Calculations with r2SCAN in the unnamed plane-wave code are used to find the biaxial strain in the (001) plane for which Pt2Si (I4/mmm) attains a strain normal to the plane of -2.01 %, to within 0.50 %. The settings considered here are restricted to -3, -1.5, +1.5 and +3 %.

An initial run is made at -1.5 % and results in 1.68 %. It is known that a crystal that is stretched in a plane usually gets thinner across it. With the current value too high, the calculation was therefore repeated at +1.5 %, which yielded -1.70 %. With this value, the target of -2.01 % is met within the tolerance, so the search was ended after two runs.